The task is to find the pressure at which the lattice parameter c of Al2Ga6TeSe7 (P3m1) reaches 30.7144 Å, within 0.1000 Å. r2SCAN+D3(BJ) calculations in GPAW 26.7.0 provide the answer. We can run calculations only at 0, 2, 4 and 8 GPa.

Starting at 8 GPa, the result is 30.0309 Å.
The current result is too low, and pressure usually shortens the lattice parameters. The search therefore tries 4 GPa next and obtains 30.7812 Å.
That result meets the tolerance, and the search ends after two runs.
Between the calculated points, the value reaches exactly 30.7144 Å at roughly 4.36 GPa.